### Candidates for a target electronic permittivity among crystals of two elements

Which of 13 crystals of two elements has an electronic permittivity of 4.22 within 0.20? Candidates are calculated one at a time with PBE in VASP. For each candidate, band gap is already available from earlier calculations:

| candidate | structure | band gap (eV) |
|---|---|---|
| Ga2O3 | Pbcn | 2.1 |
| SrF2 | fluorite | 6.7 |
| CdS | rock salt | 0.2 |
| AlP | zinc blende | 1.6 |
| TiO2 | Pbcn | 2.6 |
| LiBr | NiAs type | 4.9 |
| GeO2 | P4_32_12 | 3.3 |
| HfO2 | P2_1/c | 4.0 |
| HfO2 | I4_1/amd | 4.4 |
| Ga2O3 | P-3m1 | 2.4 |
| CaSe | rock salt | 2.1 |
| AlCl3 | R-3c | 3.2 |
| ZnF2 | fluorite | 3.2 |

For crystals of two elements, earlier results show that those with a larger band gap mostly have a lower electronic permittivity. The next candidate is chosen on this basis.

Candidate 1: SrF2. Result: 2.22.

The last value is too low. Moving to a smaller band gap, the next candidate is HfO2 (I4_1/amd), with 4.4 eV. It gives 4.08.

This crystal satisfies the requirement, so no further candidates are checked. Total: two runs.